The aim was to find, among 12 films with (110) faces, a crystal whose ionisation energy equals 2.918 eV to within 0.200 eV. Each candidate was calculated in turn using HSE06 in VASP. All calculations were carried out on structures relaxed beforehand with r2SCAN. Earlier calculations provide the band gap of each candidate. These are collected in the following table.

| candidate | crystal structure | film | band gap (eV) |
|---|---|---|---|
| ScAsO4(110) | I4_1/amd | 9.5 Å | 5.320 |
| SnPbTe2(110) | P4/mmm | 6.4 Å | 1.251 |
| LaVO4(110) | I4_1/amd | 7.9 Å | 4.421 |
| GaSb(110) | zinc blende | 8.8 Å | 1.196 |
| ZnSnSb2(110) | I-42d | 4.4 Å | 1.042 |
| ScN(110) | zinc blende | 6.8 Å | 2.392 |
| MgZnO2(110) | P4/mmm | 8.5 Å | 2.872 |
| PbO2(110) | rutile | 7.1 Å | 1.339 |
| TlCuSe2(110) | I-42d | 6.2 Å | 0.838 |
| AlSb(110) | zinc blende | 10.9 Å | 1.164 |
| YN(110) | rock salt | 8.6 Å | 0.740 |
| TiO2(110) | rutile | 6.5 Å | 3.943 |

For films with (110) faces, previous calculations indicate that those with a larger band gap mostly also have a higher ionisation energy, and the next candidate was chosen on this basis. PbO2(110) was calculated first, with an ionisation energy of 8.741 eV. Since the value was too high, YN(110) was calculated next, its band gap of 0.740 eV being smaller. The result was 3.032 eV. This crystal thus satisfies the target of 2.918 eV and concludes the search.